# Dependence of the median optical transition energy of Kr (fcc) on pressure

Sought: the pressure that gives Kr (fcc) a median optical transition energy of 13.352 eV ± 0.006 eV. Method: r2SCAN. Program: VASP. The calculations used structures previously relaxed with HSE06+D3. Calculations are available only at 0, 2, 4, 6 and 8 GPa.

An initial calculation at 6 GPa gives 13.366 eV.
Above target, direction unknown. A second run at 4 GPa gives 13.369 eV.
The last step moved the value away from the target. The next run is therefore on the other side, at 8 GPa, and gives 13.352 eV.
This is within the tolerance of the target, and the search ends.